### A search over the pressure for the minimum direct gap of LuScSi2O7 (C2)

The minimum direct gap of LuScSi2O7 (C2) depends on the pressure, and the task is to find the setting at which it equals 4.91 eV within 0.01 eV. All calculations use vdW-DF-cx in SIESTA 5.4.2. Runs can be carried out only at 0, 2, 4 and 8 GPa, so the answer has to be found among these settings.

At 2 GPa, the first run gives a value of 4.87 eV. With the value below the target and only one run available, it is not clear in which direction to proceed, so the setting is tried at 4 GPa as well. This gives 4.90 eV. The value now agrees with the target of 4.91 eV within the tolerance, and the search is complete after two runs.